# Identification of a crystal with a specified band gap among crystals that contain sulfur

Among 10 crystals that contain sulfur, one with a band gap of 1.297 eV, within 0.040 eV, is sought. The band gap is calculated for one candidate at a time at the PBE+D3 level with VASP. The formation energy of each candidate, as known from earlier calculations, is listed in the following table.

```
candidate,formation energy (eV/atom)
In2SeS (P-6m2),-0.5599
Be3Cd3Se5S (P3m1),-0.6148
Ga2SeS (P-6m2),-0.6510
Al4AsPS3 (P-6m2),-0.5030
In4Se3S (P3m1),-0.5453
Be3CdSeS3 (R3m),-0.8142
Al2SeS (P-6m2),-0.8152
K3SbS4 (Cmc2_1),-1.0021
Al4TeSe2S (P3m1),-0.6370
Na2S3 (Cmc2_1),-0.7979
```

In previous results for crystals that contain sulfur, the formation energy and the band gap tend to move in opposite directions, so a higher formation energy is taken to indicate a smaller band gap when candidates are selected.

The search begins with Na2S3, for which a band gap of 1.166 eV is calculated. A lower formation energy is sought next because the value is too low, and Al2SeS, with a formation energy of −0.8152 eV/atom, gives 1.270 eV. This result is within the tolerance, so this crystal was identified as the one sought.